# Target minimum optical phonon frequency for Ti4CN3 (Pm-3m): search over pressure

For Ti4CN3 (Pm-3m), we look for the pressure at which the minimum optical phonon frequency equals 212.71 cm⁻¹ to within 0.50 cm⁻¹. Each run uses GFN1-xTB in tblite 0.8.0. Runs are possible only at 0, 2.5, 5, 7.5 and 10 GPa, so the answer is limited to these settings.

A first run at 0 GPa yields 210.23 cm⁻¹.
Run one was made at the edge of the available settings. Its value was too low, which leaves settings on one side only. Setting 5 GPa comes next and gives 215.31 cm⁻¹.
Drawing a straight line through the last two points gives about 2.4 GPa. The nearest setting we can use, 2.5 GPa, yields 212.88 cm⁻¹.
The result is close enough to 212.71 cm⁻¹, and no further runs are needed.